# Finding the strain along [001] under uniaxial stress that gives Sr3Zr2HfO9 (P4/mmm) the wanted mean nearest-neighbour distance

At which strain along [001] under uniaxial stress does Sr3Zr2HfO9 (P4/mmm) have a mean nearest-neighbour distance of 2.2419 Å? We accept a deviation of 0.0005 Å. The calculations use PET-OMat-S in UPET 0.3.1. You can run the calculation at -1, 0, +1 and +2 %, but at no other setting.

The first run is at 0 %. It gives 2.2489 Å.

With -1 % we get 2.2417 Å. We chose this setting because the last value was too high and stretching a crystal usually moves its atoms apart.

That meets the target of 2.2419 Å. No more runs are needed.